The density of Ga7As2P5 (R3m) as a function of biaxial strain in the (10-10) plane

The question here: at what biaxial strain in the (10-10) plane does the density of Ga7As2P5 (R3m) reach 4.25 g/cm³, within 0.01 g/cm³? We answer it with PBE calculations in VASP 6.6.1. Keep in mind that the runs are limited to -1.5, 0, +1.5 and +3 %.

We start at +3 % and get 4.16 g/cm³. We are too low at the moment. Recall that stretching a crystal usually lowers its density. Following that, we try +1.5 % next, which gives 4.25 g/cm³. This is within the tolerance, and no further runs are needed.